Which share of W replaced by In gives W (bcc) a density of 18.72 g/cm³? A result within 0.60 g/cm³ counts as a hit. Runs are made with r2SCAN in VASP. The calculations can be done only at 0, 25, 50, 75 and 100 %.

We start at 100 %. The result is 7.15 g/cm³. The first run sits at one end of the available settings. Its value is too low. Settings on one side remain to be tried. Next comes 50 %, with a result of 13.85 g/cm³. A linear estimate from the last two runs points to about 14 %. We take the nearest setting, 25 %. The result is 16.36 g/cm³. By a straight line through the last two points, the target lies at about 1 %. We run at 0 %, the nearest setting. This gives 19.12 g/cm³. This value is close enough to the target. No further runs are needed.

The next table collects the runs described so far. They are listed in the order they were made.

| share replaced (%) | density (g/cm³) |
|---|---|
| 100 | 7.15 |
| 50 | 13.85 |
| 25 | 16.36 |
| 0 | 19.12 |